Among 11 crystals of four elements, we look for one whose formation energy comes to -2.8505 eV/atom within 0.1000 eV/atom, calculating the formation energy with r2SCAN in the unnamed code for one candidate after another. As a starting point, the following table lists the volume per atom for each candidate, as known from earlier calculations.

```json
[
  {"candidate": "Zr2TiSnO8", "structure": "I-42m", "volume per atom (Å³)": 11.019},
  {"candidate": "AlGaSbAs", "structure": "Cm", "volume per atom (Å³)": 25.850},
  {"candidate": "AlIrWMo", "structure": "Pmmm", "volume per atom (Å³)": 14.825},
  {"candidate": "Na3LiNb4O12", "structure": "C2", "volume per atom (Å³)": 13.484},
  {"candidate": "VCoNiSi3", "structure": "R3m", "volume per atom (Å³)": 12.944},
  {"candidate": "TiTaMoP3", "structure": "P3m1", "volume per atom (Å³)": 15.177},
  {"candidate": "ZrHfTi2N2", "structure": "Amm2", "volume per atom (Å³)": 13.994},
  {"candidate": "Y2SiSnO7", "structure": "Cm", "volume per atom (Å³)": 14.323},
  {"candidate": "NbAlPb2O6", "structure": "I4mm", "volume per atom (Å³)": 12.081},
  {"candidate": "Sr2ZnAsP", "structure": "Cmc2_1", "volume per atom (Å³)": 26.256},
  {"candidate": "YAl2BiO6", "structure": "R32", "volume per atom (Å³)": 10.435}
]
```

Among crystals of four elements, a larger volume per atom has mostly gone together with a higher formation energy in earlier results. The search makes use of this tendency.

We begin with NbAlPb2O6, for which the calculation gives -2.3574 eV/atom.

The value is above the target, and the next candidate is therefore YAl2BiO6, whose volume per atom of 10.435 Å³ is smaller. Its result is -2.9202 eV/atom.

That agrees with -2.8505 eV/atom within the tolerance, so this crystal is the one we were looking for.